We ask at which biaxial strain in the (0001) plane the mean nearest-neighbour distance of Ga2SiTe (P3m1) reaches 2.493 Å, within 0.002 Å, and answer with r2SCAN+rVV10 calculations in VASP. The answer has to come from a fixed set of settings, because runs are possible only at -1, 0, +1 and +2 %.

We start with +1 % and obtain 2.484 Å.

The last value is too low, and stretching a crystal usually moves its atoms apart. So we step to +2 %, where the calculation returns 2.494 Å. This result meets the target within the tolerance, and the search ends.